Controlling the volume per atom of Si3GeO8 (Cmmm) by biaxial strain in the (001) plane

Calculations with PET-MAD-S 1.6 in UPET 0.3.1 serve to find the biaxial strain in the (001) plane that brings the volume per atom of Si3GeO8 (Cmmm) to 8.35 Å³, to within 0.03 Å³. Calculations are available only at -1.5, 0, +1.5 and +3 %, so the answer must be chosen from these settings.

A first calculation at +3 % yields 8.53 Å³. The value so far is too high. Since stretching a crystal usually gives it more volume, the next run uses 0 %, which gives 8.16 Å³. The last two points, joined by a straight line, meet the target at roughly +1.5 %. The closest available setting is +1.5 %, with a result of 8.34 Å³. With this result inside the tolerance, the search stops.